At which biaxial strain in its plane does the band gap of WS2 (single layer) reach 2.257 eV, within 0.010 eV? We answer this with HSE06 calculations in Quantum ESPRESSO. Prior relaxation of the structures used PBEsol. Calculations are available only at -1, -0.5, 0, +0.5 and +1 %.

Starting from 0 %, the calculation gives 2.416 eV. With the result above the target and only one point available, a run at -1 % tests the direction. It returns 2.558 eV. Linear estimation from the two latest runs gives about +1.12 %. The nearest available setting is +1 %, which returns 2.260 eV. This value falls inside the tolerance, which concludes the search.

All runs described above are listed below in the order performed.

| strain (%) | band gap (eV) |
|---|---|
| 0 | 2.416 |
| -1 | 2.558 |
| 1 | 2.260 |